Using MACE-MPA-0 in MACE, we look for the shear strain between [010] and [001] at which the mean nearest-neighbour distance of Ti4Ni4Si3Ge (Pm) equals 2.3912 Å to within 0.0020 Å. Only the settings 0, +2.25, +4.5 and +6.75 % can be computed, and the search is restricted to these values.

The first run, at 0 %, gives 2.4139 Å. Because the first run already sat at the end of the range and came out too high, every remaining setting lies on one side of it. We therefore continued with +4.5 % and obtained 2.3904 Å. The result lies within the tolerance, which completes the search after two runs. If we interpolate between the runs, the setting for exactly 2.3912 Å comes out at about +4.35 %.